The pressure at which the volume per atom of TaPb2BiO6 (P4/mmm) reaches 14.9 Å³, within 0.1 Å³, is sought. It is determined by calculations with CHGNet 0.3.0 in the chgnet package. The available settings are restricted to 0, 3, 6 and 12 GPa.

A first calculation is made at 0 GPa, with the result 15.6 Å³. Because pressure lowers the volume per atom, a value that is too high indicates on which side the search should continue. Accordingly, 6 GPa is tried next, and 14.9 Å³ is obtained. The tolerance is met, and no further runs are needed. In all, two runs were made.